At which biaxial strain in its plane does the minimum direct gap of WMoTe4 (single layer) reach 1.534 eV, within 0.010 eV? This is answered with HSE06@PBE calculations in GPAW 26.7.0. Structures used here come from an earlier relaxation with PBEsol. Calculations can be carried out only at the following settings: 0, +0.8, +1.6 and +2.4 %.

Starting at 0 %, the result is 1.690 eV. With the first run at the end of the available range and its result too high, all remaining candidates lie on one side. +1.6 % is tried next and gives 1.532 eV. This meets the target of 1.534 eV within the tolerance, and no further runs are needed after two runs.